## Finding a match for a given density in crystals of space group Cmmm

This memo tracks a search over 10 crystals of space group Cmmm. Target density: 4.909 g/cm³, within 0.100 g/cm³. Runs use LDA in CP2K, one crystal at a time. For every candidate, the mean atomic mass is known in advance. It is given below.

| candidate | mean atomic mass (u) |
|---|---|
| AlGe | 49.81 |
| SnPb3Te4 | 156.34 |
| TiMo | 71.91 |
| Mg6Te5Se | 71.90 |
| TiSi | 37.98 |
| BiSbO4 | 65.79 |
| SnPb3Se4 | 132.02 |
| Mg3ZnO4 | 25.29 |
| SnPb3S4 | 108.57 |
| Sn3Se2S | 91.02 |

The choice follows a trend seen in earlier results. For crystals of space group Cmmm, those with a higher mean atomic mass mostly have a higher density.

We start with Mg3ZnO4. Result: 4.510 g/cm³. Too low. We choose AlGe, with a higher mean atomic mass of 49.81 u. It gives 4.853 g/cm³. The target was 4.909 g/cm³. This crystal meets it, so the search stops.